The minimum direct gap of Cs2InAgCl6 (Fm-3m) is to be brought to 0.566 eV, within 0.005 eV, by adjusting the pressure. Each run is an LDA calculation in PySCF. Before these calculations, the structures were relaxed with PBE. Only the settings 0, 0.5, 1, 1.5 and 2 GPa may be used for the runs.

The initial run is made at 1 GPa and gives 0.604 eV. Since the result is too high and its trend with the setting is not yet known, a further run follows at 0 GPa, with 0.660 eV.

From the last two runs, a linear estimate puts the target at about 1.68 GPa. At 1.5 GPa, the nearest setting to this, the result is 0.583 eV. Linear estimation from the last two runs suggests 1.83 GPa. Taking the nearest available setting, 2 GPa, one obtains 0.566 eV. The result meets the target within the tolerance, and the search stops here, after four runs.